The mean nearest-neighbour distance of SnO2 (rutile) is to be brought to 2.0738 Å, within 0.0010 Å, by adjusting the share of Sn replaced by Hf. Each run is a PET-OMAD-S calculation in UPET. Only the settings 0, 25, 50, 75 and 100 % may be used for the runs.

The initial run is made at 25 % and gives 2.0676 Å. With the value too low and only one run available, the direction is unknown, and a second run at 0 % returns 2.0667 Å. The previous step led away from the target. Reversing direction, a run at 50 % yields 2.0682 Å. The change was in the right direction but too small, and 75 %, further along, is tried next, giving 2.0721 Å. The last step went the right way but not far enough, so the next run is at 100 %, further on. It gives 2.0769 Å. No available setting meets the target. Settings 75 % and 100 % are adjacent and bracket 2.0738 Å, yet both miss it by more than the tolerance. The nearer result, 2.0721 Å, comes from 75 %, and a straight line between the two results crosses the target at roughly 84 %.